The question is which pressure gives Sc2InN3 (Immm) a maximum zone-centre phonon frequency without LO shift of 546.4 cm⁻¹, with a tolerance of 1.0 cm⁻¹. PBE calculations in VASP 6.6.1 settle it. Runs are restricted to 0, 2, 4 and 6 GPa, and the search is confined to these settings.

A first run at 0 GPa yields 531.5 cm⁻¹.

The search began at the limit of the available settings, and the result there was too low. With only one direction left open, the next run took 4 GPa and returned 546.8 cm⁻¹.

That result is within the tolerance, and the search stops after two runs.

Between the runs, interpolation puts exactly 546.4 cm⁻¹ at about 3.90 GPa.